The question was which biaxial strain in the (001) plane brings the mean nearest-neighbour distance of SrSnO3 (I4/mcm) to 2.1635 Å, give or take 0.0020 Å. I answered it with r2SCAN runs in VASP 6.6.1. Keep in mind that the settings are limited to -3, -1.5, 0, +1.5 and +3 %.

The starting point was −3 %, which gave 2.1398 Å. So far the value is too low. Since stretching a crystal usually moves its atoms apart, the next setting should be 0 %. It gives 2.1646 Å. This lies within the tolerance of the target. The search took two runs. Interpolating between runs, exactly 2.1635 Å would be reached at about −0.13 %.